## A survey of films with (10-10) faces that contain nitrogen in search of a wanted ionisation energy

The task is to pick, from 11 films with (10-10) faces that contain nitrogen, a crystal with an ionisation energy of 5.7 eV within 0.1 eV. We calculate the ionisation energy with PBE in Quantum ESPRESSO, one candidate at a time. The following table gives the band gap of the candidates, as found in earlier calculations.

```
candidate          crystal structure                     film  band gap (eV)
ScGa3N4(10-10)                     –  11 Å, Sc at the surface          1.302
YAl2N3(10-10)                  P-3m1                   13.4 Å          0.245
Ga3AlN4(10-10)                     –  11 Å, Al at the surface          1.621
GaN(10-10)                  wurtzite                   11.2 Å          1.473
AlN(10-10)                  P6_3/mmc                    8.6 Å          1.762
Al4GaN5(10-10)                     –  14 Å, Ga at the surface          2.452
AlGa2In3N6(10-10)               P31m                   10.1 Å          0.852
ScAl4N5(10-10)                     –  14 Å, Sc at the surface          1.644
ScAl2N3(10-10)                 P-3m1                    9.1 Å          1.291
Ga3InN4(10-10)                     –  11 Å, In at the surface          0.438
BN(10-10)                   wurtzite                    4.4 Å          4.553
```

Earlier results for films with (10-10) faces that contain nitrogen show that those with a larger band gap mostly have a higher ionisation energy. This guides the choice of the next candidate.

The search opens with Ga3AlN4(10-10), whose ionisation energy is 5.4 eV.

Since the result is too low, we move to ScAl4N5(10-10), whose band gap of 1.644 eV is larger. Its result is 3.6 eV.

With ScAl4N5(10-10) the result moved away from the target, so the band gap does not account for everything. Being below the target, this points to a larger band gap, so we try BN(10-10) at 4.553 eV. It yields 5.8 eV.

This is the crystal we wanted, and the search ended after three runs.